For Ga4AsP3 (Amm2), the aim is a formation energy of -0.4481 eV/atom, within 0.0100 eV/atom, and the quantity to be varied is the share of Ga replaced by Al. The calculations were carried out at the PBE level in GPAW. Calculations are, however, available only at 0, 25, 50, 75 and 100 %, so the answer must be drawn from these settings alone.

A first calculation at 50 % produces -0.4889 eV/atom.

As the value is below the target and the direction is not yet known, a second point is taken at 100 %, giving -0.5924 eV/atom.

On a linear estimate, the target should be met at approximately 30 %. The closest setting on offer is 25 %, and there the result is -0.4435 eV/atom.

As this is within the tolerance of the target, the search is complete, having required three runs in all.

A complete record of the runs, in the order made, is given in the table below.

\begin{tabular}{lr}
\hline
share replaced (\%) & formation energy (eV/atom) \\
\hline
50 & -0.4889 \\
100 & -0.5924 \\
25 & -0.4435 \\
\hline
\end{tabular}